Problem: which of 12 crystals with the zinc-blende structure has a formation energy of -2.795 eV/atom, to within 0.060 eV/atom? We calculate the formation energy with PBE+D3(BJ) in VASP 6.6.1, one candidate at a time. Previous calculations have already given the mean nearest-neighbour distance of all candidates, summarised below.

```
candidate	mean nearest-neighbour distance (Å)
CdS	2.5387
ZnO	1.9896
BiI	3.2189
BeO	1.6446
ZnTe	2.6363
GaAs	2.4596
CuSe	2.3496
BiSe	2.9039
GaN	1.9562
HgS	2.5657
ZnS	2.3295
InSe	2.8163
```

Previous results for crystals with the zinc-blende structure indicate that the formation energy is mostly higher when the mean nearest-neighbour distance is larger. That helps us choose among the candidates.

For GaN, the first crystal we calculate, the formation energy is -0.562 eV/atom. That is too high, so the next candidate has a smaller mean nearest-neighbour distance: BeO, with 1.6446 Å. It gives -2.786 eV/atom. The search ends here, since this is the crystal we wanted.